**Determination of the pressure that sets the lattice parameter c of SrAl2PbO6 (P4/mmm)**

At which pressure does the lattice parameter c of SrAl2PbO6 (P4/mmm) come to 7.4318 Å, to within 0.0090 Å? Calculations with PBEsol in VASP 6.6.1 are used to find out. Calculations are available only at the following settings: 0, 1.5, 3 and 6 GPa.

The first run, at 0 GPa, gives 7.5045 Å. Given that the present value is too high and that pressure usually shortens the lattice parameters, the appropriate next setting is 1.5 GPa. It gives 7.4798 Å.

The linear estimate is 4.4 GPa. The next run is therefore at 3 GPa, and it gives 7.4573 Å. A linear estimate from the last two points puts the target near 4.7 GPa. The run at 6 GPa, the closest available setting, gives 7.4146 Å. Of the available settings, 3 GPa and 6 GPa are neighbours whose results lie on either side of the target of 7.4318 Å, both outside the tolerance. 6 GPa gives the closest value, 7.4146 Å. The target would be reached at about 4.8 GPa on a straight line between the two results.